Log: band gap of AlP (zinc blende) as a function of share of Al replaced by Ga

Target for AlP (zinc blende): a band gap of 1.721 eV, within 0.003 eV. I change the share of Al replaced by Ga and calculate each setting with revPBE in GPAW. The settings open to me are 0, 25, 50, 75 and 100 %, and nothing else.

At 25 % the result is 1.713 eV. The value is below the target. To find out which way to move, I ran 50 %, which gives 1.666 eV. The last step went the wrong way, so I went to 0 %, on the other side. It gives 1.720 eV. That matches 1.721 eV within tolerance. Done.